Pressure as a handle on the density of Si (diamond)

The goal is a density of 2.31 g/cm³, within 0.01 g/cm³, for Si (diamond). The setting to adjust is the pressure, and each run uses PBE in ABINIT 10.8.3. The settings that can be run are 0, 1, 2 and 4 GPa, and nothing in between.

A first calculation at 0 GPa yields 2.28 g/cm³. So far the result is too low, and it is known that pressure raises the density. The search therefore continues with 1 GPa and obtains 2.31 g/cm³. With this, the result is within the tolerance and we stop after two runs.